### Finding the biaxial strain in the (001) plane that gives TiN (rock salt) a wanted density

At which biaxial strain in the (001) plane does the density of TiN (rock salt) reach 5.157 g/cm³, within 0.010 g/cm³? This is answered with MEAM calculations in LAMMPS. The calculations are limited to 0, +1.2, +2.4 and +3.6 %, and no other settings are possible.

Starting at 0 %, the value comes out as 5.346 g/cm³.

Current value: too high. Because stretching a crystal usually lowers its density, the search moves toward +1.2 %. Result: 5.248 g/cm³.

A linear estimate through the two latest runs points to about +2.3 %. Taking the nearest setting, +2.4 %, we obtain 5.152 g/cm³.

With this, the target 5.157 g/cm³ is met within the tolerance. The search is complete.

All runs from this search are collected below in the order they were carried out.

```
strain (%)  density (g/cm³)
0                     5.346
1.2                   5.248
2.4                   5.152
```